Looking through crystals that contain zirconium for the right volume per atom

Here the task was to find, among 9 crystals that contain zirconium, a crystal with a volume per atom of 18.600 Å³ (tolerance 0.300 Å³). We worked through them one by one with r2SCAN calculations in the unnamed plane-wave code. The mean atomic mass of every candidate was already known and was listed as follows.

```
candidate,mean atomic mass (u)
ZrAl2W3C2 (P3m1),90.09
SrZrTi2O6 (P4/mmm),37.06
ZrGeSb (P4/nmm),95.20
ZrMoGe2 (R-3m),83.11
ScZrGa2Ge2 (Amm2),70.15
ZrHfO4 (P2_1),55.62
ZrTi2VN2 (Amm2),44.32
ZrTaSiC (R3m),78.07
ZrB (rock salt),51.02
```

We relied on a trend from earlier results for crystals that contain zirconium: a higher mean atomic mass mostly came with a larger volume per atom. First up was ZrTi2VN2. Its volume per atom was 12.737 Å³. Since the result was below the target, we moved to a higher mean atomic mass and took ZrMoGe2 (83.11 u), which gave 18.400 Å³. So this was the crystal we had been looking for.